The task is to find the biaxial strain in the (001) plane at which SrCaAl4Si4 (P2/m) has a mean nearest-neighbour distance of 2.6168 Å, within 0.0020 Å. Each trial is an RPBE calculation in SIESTA. The calculations can be carried out only at the following settings: -3, -2, -1 and 0 %.

Starting at 0 %, the result is 2.6490 Å.
It is known that stretching a crystal usually moves its atoms apart. With the present result too high, that points us towards −1 %, and the calculation there gives 2.6328 Å.
A straight line through the last two runs reaches the target at about −2.0 %. The nearest available setting is −2 %, which gives 2.6166 Å.
That result is close enough to the target of 2.6168 Å, and the search ends after three runs.